The question here is which of 13 crystals that contain silicon has a band gap of 4.3 eV to within 0.2 eV. We calculate the band gap candidate by candidate with vdW-DF-cx, using SIESTA. The geometries used throughout were relaxed beforehand with PBE, a different method from the one used for the properties.

Below, the candidates are listed together with their known mean atomic mass.

```
candidate,structure,mean atomic mass (u)
Mn3CoSi4,R3,42.0
ZnSiN2,Pna2_1,30.4
Si3Sb4,P6_3/m,81.6
V4W4Si3Sn,P-43m,95.2
Mg2SiSnO6,Cm,29.1
Zr3HfSi8,C222,56.4
Si2GeO6,C2,25.0
MoSiGe,I4mm,65.6
Ru4Si3Ge,R3,70.1
Si2N2O,Cmc2_1,20.0
SiC,P6_3mc,20.0
CaAl2Si2O8,P-3c1,21.4
ZrSi3O8,P2/m,25.3
```

Among crystals that contain silicon, a higher mean atomic mass has mostly gone together with a smaller band gap in earlier results. This trend guides which candidate we try next.

1. The first candidate is Mn3CoSi4, with a band gap of 0.0 eV.
2. Since the value is too low, the next candidate should have a lower mean atomic mass. We chose Si2N2O, with 20.0 u, and found 4.9 eV.
3. Following a straight line through the previous two results, the target lies at a mean atomic mass of about 22.7 u. We therefore take CaAl2Si2O8, whose mean atomic mass of 21.4 u is closest among the rest, and obtain 4.7 eV.
4. The result exceeds the target, which points to a higher mean atomic mass. We therefore take ZrSi3O8 (25.3 u) and obtain 1.2 eV.
5. This is too low, so we turn to a crystal with a lower mean atomic mass: Si2GeO6, whose mean atomic mass is 25.0 u. It gives 4.3 eV.

The result falls within the tolerance, so this is the crystal the search was after.